The task is to identify which of 14 crystals of space group P4/mmm has an elastic constant C44 within 4.00 GPa of 109.85 GPa, calculating the elastic constant C44 with PET-OMat-S in UPET 0.3.1 for one candidate at a time.

The candidates and their volumes per atom, as obtained in earlier calculations, are as follows.

```
candidate   volume per atom (Å³)
ZrTiN2                     11.02
Zr3HfN4                    12.01
Ga2PtRu                    14.47
MnFeW2                     13.56
Ti3Cu2Mo                   15.04
AlCu2W                     13.38
Zr2NiPt                    17.70
Mn2Fe4CoPt                 12.06
MnFeCoNi5                  11.09
K2InAuI6                   42.06
CoCu3                      11.58
NiPt2Ru                    14.29
HfSiN2                     11.25
Hg4Te2SeS                  26.37
```

The search draws on a trend seen earlier for crystals of space group P4/mmm: a larger volume per atom mostly comes with a lower elastic constant C44.

For Ti3Cu2Mo, the first candidate, the elastic constant C44 comes out at 37.99 GPa. Too low. Next is ZrTiN2, whose volume per atom is smaller at 11.02 Å³. Result: 109.47 GPa. This crystal meets the target of 109.85 GPa, and the search stops here.